The aim is to find the biaxial strain in the (001) plane at which the volume per atom of HfTiSiGe (Pm) reaches 16.194 Å³, within 0.030 Å³. This is determined by calculations with MACE-MPA-0 in MACE. Calculations are available only at the following settings: -3, -2, -1 and 0 %.

Run 1 is made at 0 % and gives 16.571 Å³. It is known that stretching a crystal usually gives it more volume. As the value was too high, the search moved to -1 %, and the result was 16.400 Å³.

A straight line through the last two runs reaches the target at about -2.2 %. The nearest available setting is -2 %, which gives 16.248 Å³. The last step went in the right direction but not far enough. The next run, further on at -3 %, gives 16.116 Å³. The target of 16.194 Å³ falls between the results for -3 % and -2 %, which are neighbouring settings. Both results miss it by more than the tolerance. The nearest is -2 %, which gives 16.248 Å³. On a straight line between the two, the target corresponds to roughly -2.4 %.

The following table summarizes every run described in the text, in the sequence in which it was performed.

| strain (%) | volume per atom (Å³) |
|---|---|
| 0 | 16.571 |
| -1 | 16.400 |
| -2 | 16.248 |
| -3 | 16.116 |